This study searches 12 crystals of three elements for an effective electron mass of 0.54 mₑ within 0.02 mₑ. Each candidate is evaluated in turn with PBE as implemented in Quantum ESPRESSO.

Earlier calculations provide the band gap for every candidate, as summarised in the following table.

| candidate | structure | band gap (eV) |
|---|---|---|
| BaSnO3 | I4/m | 1.355 |
| Zn7SeS6 | R3m | 1.453 |
| K3TlCl4 | Pm-3m | 3.452 |
| Ba2NF | P-3m1 | 1.582 |
| HfPtSi | half-Heusler | 1.245 |
| Hf3Sn3N8 | P-6 | 1.056 |
| BaMgSe2 | R-3m | 1.849 |
| AlInO3 | I4/mcm | 0.781 |
| Zn2As3I | C2/c | 0.944 |
| Zr3Ge3N8 | R3 | 1.189 |
| BaCaF4 | R-3m | 6.359 |
| Al5As4P | R3m | 1.429 |

For crystals of three elements, earlier data suggest that the effective electron mass is mostly larger where the band gap is larger, which is used to direct the search. The initial calculation, for BaMgSe2, returns an effective electron mass of 0.44 mₑ. The result is below the target, so K3TlCl4, with a larger band gap of 3.452 eV, is calculated next and gives 0.52 mₑ. Agreement with 0.54 mₑ is achieved within the tolerance, identifying this crystal as the one sought.